I looked for a crystal with a formation energy of -1.1725 eV/atom, within 0.0500 eV/atom, among 12 crystals of space group C2/c, working through them one at a time with PET-OMAD-S in UPET. Earlier calculations give the volume per atom for every candidate, and I have collected these in the following table.

| candidate | volume per atom (Å³) |
|---|---|
| Sr2Ca | 47.805 |
| SrSe2C2N2 | 20.091 |
| TaNbC2 | 10.989 |
| SrCa2 | 43.998 |
| ScAlGaN3 | 9.708 |
| K3Bi2 | 40.245 |
| ZrHf3N4 | 11.469 |
| KSbS2 | 28.552 |
| K2Sb4S7 | 26.446 |
| SrTe2C2N2 | 23.018 |
| AlInSe2 | 25.060 |
| TaNbW2 | 16.520 |

For crystals of space group C2/c, earlier results show the volume per atom and formation energy mostly rise together: where the volume per atom is larger, the formation energy is mostly higher as well. That guided the choice. The search began with TaNbC2, at -0.6642 eV/atom. Since the result was above the target, I moved to ScAlGaN3, with a smaller volume per atom of 9.708 Å³, and got -1.1539 eV/atom. That makes this crystal the one being looked for, and the search stops here.